This search concerned the biaxial strain in the (0001) plane needed for W4Se3S5 (P3m1) to reach an effective electron mass of 0.55 mₑ, within 0.01 mₑ. The effective electron mass was calculated with PBE+D3(BJ), using GPAW. The calculations were restricted to the settings -3, -2, -1 and 0 %, and no other values were accessible.

A first run was made at 0 % and gave 0.64 mₑ. Since the first run was at the limit of the range and gave too high a value, every remaining candidate lay on one side of it. The following run used -2 % and returned 0.55 mₑ. The search was therefore finished, having reached 0.55 mₑ within the tolerance.